For ZnSe (zinc blende), the minimum direct gap depends on the biaxial strain in the (110) plane. Using PBEsol in GPAW, we search for the biaxial strain in the (110) plane that gives 1.25 eV, within 0.02 eV. Consider only 0, +1, +2 and +3 %, since runs at any other setting are not possible here.

Start with +2 %. The result is 1.02 eV. Too low. To learn which way to move, a second run follows at +3 %, giving 0.89 eV. A straight line through the last two runs reaches the target at about +0.2 %. The nearest available setting is 0 %, which gives 1.25 eV. The result is within the tolerance of the target value, so no further run is needed. The search took three runs.